Using UPET 0.3.1 with PET-OMAD-S, we search for the pressure at which AlPt (P2_13) has a bulk modulus of 208.3 GPa, to within 2.0 GPa. Runs can be done at 0, 2.5, 5 and 7.5 GPa, but not at any setting in between or beyond.

The first run, at 0 GPa, gives 183.3 GPa. The value from the first run, taken at one end of the settings, is too low. Settings on one side are all that is left to try. Next comes 5 GPa, giving 208.3 GPa. This lies within the tolerance, and we stop here after two runs.